I searched for the biaxial strain in the (0001) plane at which the density of ZnCdO2 (P3m1) is 6.324 g/cm³, give or take 0.007 g/cm³, using PBEsol in VASP 6.6.1. The setup allows runs at -1.5, -1, -0.5 and 0 %, but not at any other setting.

I started at 0 %, which gave 6.245 g/cm³. With the current value too low, and given that stretching a crystal usually lowers its density, the sensible next step was -1 %. It produced 6.309 g/cm³. Since the last step moved toward the target without reaching it, I continued to -1.5 % and got 6.343 g/cm³. Neither of the adjacent settings -1.5 % and -1 % gets within the tolerance, although 6.324 g/cm³ lies between what they give. The best of them is -1 %, with 6.309 g/cm³. By linear interpolation the target would be reached at about -1.22 %, which is not one of the available settings.

All of the runs above are collected here in the order I ran them.

| strain (%) | density (g/cm³) |
|---|---|
| 0 | 6.245 |
| -1 | 6.309 |
| -1.5 | 6.343 |